Among 12 crystals that contain aluminium, one with a formation energy of -1.0092 eV/atom within 0.1000 eV/atom is sought. r2SCAN+rVV10 calculations in the unnamed code treat one candidate at a time. Known values of mean atomic mass for all candidates:

```json
[
  {"candidate": "Sc3AlGa4O12 (P1)", "mean atomic mass (u)": 32},
  {"candidate": "AlGa5P6 (R3)", "mean atomic mass (u)": 47},
  {"candidate": "AlRh (WC type)", "mean atomic mass (u)": 65},
  {"candidate": "AlCu2BS4 (I-4)", "mean atomic mass (u)": 37},
  {"candidate": "AlGa3In2Sb6 (P3m1)", "mean atomic mass (u)": 100},
  {"candidate": "YAl2N3 (P-3m1)", "mean atomic mass (u)": 31},
  {"candidate": "AlBO3 (R-3c)", "mean atomic mass (u)": 17},
  {"candidate": "Al2O3 (C2/m)", "mean atomic mass (u)": 20},
  {"candidate": "Al3Pt2 (P-3m1)", "mean atomic mass (u)": 94},
  {"candidate": "AlGaO3 (cubic perovskite)", "mean atomic mass (u)": 29},
  {"candidate": "RbKAl2F8 (Cmmm)", "mean atomic mass (u)": 28},
  {"candidate": "Sc3AlGaN5 (R3m)", "mean atomic mass (u)": 30}
]
```

Within crystals that contain aluminium, earlier data link a higher mean atomic mass with a higher formation energy in most cases. This guides the choice, and the rule is not applied beyond crystals that contain aluminium. First candidate: AlGa3In2Sb6, giving -0.1697 eV/atom. This is too high, so a crystal with a lower mean atomic mass is next: Al3Pt2, with 94 u. It gives -1.0560 eV/atom. This matches the target of -1.0092 eV/atom within the tolerance, so the crystal is the one looked for.